Using GLLB-SC in GPAW, we calculate the minimum direct gap of ZnCdTe2 (P3m1) at several settings of the strain along [11-20] under uniaxial stress, looking for the one that gives 1.161 eV within 0.006 eV. The geometry of each crystal comes from an earlier relaxation with PBE, a separate method. Runs are available at -2.25, -1.5, -0.75 and 0 % and at no other settings.

Starting at 0 %, the calculation returns 1.236 eV.

The value from the first run, made at the end of the range, is too high. The remaining settings all lie on one side, so −1.5 % comes next. It yields 1.162 eV.

This lies within the tolerance, so we are done.